The target is a minimum direct gap of 0.4 eV, within 0.1 eV. The candidates are 8 crystals of space group Cm that contain nitrogen. One candidate at a time is calculated with PBEsol in FLEUR. The table gives the known mean atomic mass for every candidate.

| candidate | mean atomic mass (u) |
|---|---|
| ScIn3N4 | 55.68 |
| YSc2GaN4 | 38.07 |
| AlIn3N4 | 53.43 |
| GaAl3N4 | 25.84 |
| Sc2Al3Ga2N7 | 29.17 |
| Ga3AlN4 | 36.52 |
| YSc5InN7 | 37.61 |
| Sc4In3N7 | 44.45 |

This search draws on earlier results for crystals of space group Cm that contain nitrogen. In those, the minimum direct gap was mostly smaller when the mean atomic mass was higher. The next candidate is chosen accordingly.

The first candidate is GaAl3N4. Its minimum direct gap comes out as 3.5 eV. The target is lower. Hence AlIn3N4 is tried, whose mean atomic mass is higher at 53.43 u. Its value is 0.4 eV. This crystal meets the target of 0.4 eV. The search ends here.